For ReWS4 (Cm), where does the mean nearest-neighbour distance hit 2.3834 Å, to within 0.0006 Å, as we vary the biaxial strain in the (100) plane? We find out with r2SCAN+D3(BJ) in VASP 6.6.1. Keep in mind, though, that runs are possible at -1.5, 0, +1.5 and +3 % and nowhere in between.

Beginning at +3 %, the result is 2.3933 Å. The value so far is too high, and since stretching a crystal usually moves its atoms apart, the next setting to try is +1.5 %, which gives 2.3884 Å.

Drawing a straight line through the last two points puts the target near 0.0 %, so we go to 0 %, the closest available setting, and get 2.3853 Å. The linear estimate from the last two runs is about -0.9 %. We take -1.5 %, as close as we can get, which gives 2.3821 Å. No available setting reaches the target. Between -1.5 % and 0 %, which are neighbours, the results straddle 2.3834 Å without either landing within the tolerance. The closer result belongs to -1.5 %, at 2.3821 Å, and if we draw a straight line between the two points, the target falls at about -0.9 %.